## Searching films with (010) faces for a target ionisation energy

To find an ionisation energy of 6.04 eV within 0.10 eV among 11 films with (010) faces, the candidates are calculated one by one with PBEsol in GPAW 26.7.0.

For each candidate, the band gap is known from earlier calculations and is given below.

```
candidate,crystal structure,film,band gap (eV)
Zn2CdO3(010),Imm2,5.0 Å,1.2
Si2Sn(010),Imm2,"18.4 Å, H-capped",0.4
GeSnS2(010),Cm,3.9 Å,1.1
Si2Ge(010),Imma,"17.5 Å, H-capped",0.6
Si5Sn(010),Imm2,"11.9 Å, H-capped",0.5
CaZnF4(010),Cmmm,7.1 Å,4.8
YTaO4(010),P2/c,10.8 Å,4.1
CdPbO2(010),P2_1/m,4.0 Å,2.2
ZrTiO4(010),P2_1/m,7.7 Å,3.8
Bi3SbTe3Se3(010),Cm,4.2 Å,1.3
BaSbBr(010),Fdd2,7.7 Å,0.3
```

For films with (010) faces, earlier results indicate that the band gap and the ionisation energy mostly rise together: a larger band gap tends to accompany a higher ionisation energy. The choice of candidates follows this.

The search starts with ZrTiO4(010), whose ionisation energy comes out as 7.42 eV. Too high a value calls for a smaller band gap, so Bi3SbTe3Se3(010) (1.3 eV) follows. It gives 4.90 eV. A straight line through the previous two results reaches the target at a band gap of about 2.4 eV. Calculating CdPbO2(010), the closest remaining candidate at 2.2 eV, gives 5.09 eV. After three runs, the search is closed without a result. The rule used to guide it, combined with the values found, requires a band gap between 2.2 eV and 3.8 eV, and none of the candidates not yet tried lies in that range. Of the crystals computed, CdPbO2(010) came closest, with 5.09 eV.